**Screening crystals that contain calcium for a target value of the formation energy**

From 12 crystals that contain calcium, a crystal is to be identified whose formation energy is -2.2078 eV/atom, within 0.1000 eV/atom. The formation energy is obtained one candidate at a time from PBE calculations in Quantum ESPRESSO. The table below lists the volume per atom of each candidate, as obtained in earlier calculations.

```
candidate,structure,volume per atom (Å³)
CaMoPb2O6,Fm-3m,14.53
Ca2HgB2O6,R-3m,12.75
CaLiAlF6,P-31c,12.12
Ca2Hg3Ge,R-3m,25.27
Na2Ca6BiSbO12,R-3,13.91
CaNi2As2,I4/mmm,16.87
Ca3SbN,Pm-3m,23.02
CaCoPdAs2,I-4m2,18.18
RbCaYTe3,Cmcm,40.33
SrCaSnPbO6,Cm,14.16
BaCaTi2O6,Imm2,12.73
CaMg3O4,Pm-3m,10.98
```

Earlier results for crystals that contain calcium show that those with a larger volume per atom mostly have a higher formation energy. This guides the choice of candidates.

The first crystal calculated is BaCaTi2O6, with a result of -3.0816 eV/atom. The value is too low. Taking CaCoPdAs2 next, whose volume per atom is 18.18 Å³ and thus larger, gives -0.5617 eV/atom. The last two results, joined by a straight line, point to a volume per atom of about 14.62 Å³. The nearest candidate left is CaMoPb2O6 (14.53 Å³), which gives -1.8154 eV/atom. The last two results suggest, by a linear estimate, a volume per atom of about 13.39 Å³. Na2Ca6BiSbO12 is closest among those left, at 13.91 Å³. It yields -2.2341 eV/atom. This crystal therefore satisfies the condition, and the search ends after four runs.